For K2BaS2 (P-3m1), the strain along [11-20] under uniaxial stress is changed until the volume per atom is 30.146 Å³, within 0.005 Å³. All runs are done with PET-OMAD-S+D3(BJ) in UPET. Only the values -0.5, 0, +0.5 and +1 % can be sampled in the calculations.

The search begins at 0 %, which gives 30.188 Å³. The value is too high at this point. We moved to -0.5 %, since stretching a crystal usually gives it more volume. The new value is 30.145 Å³. This result lies close enough to the target of 30.146 Å³. The search stops after two runs. Between the runs, an interpolation puts the exact value of 30.146 Å³ at about -0.488 %.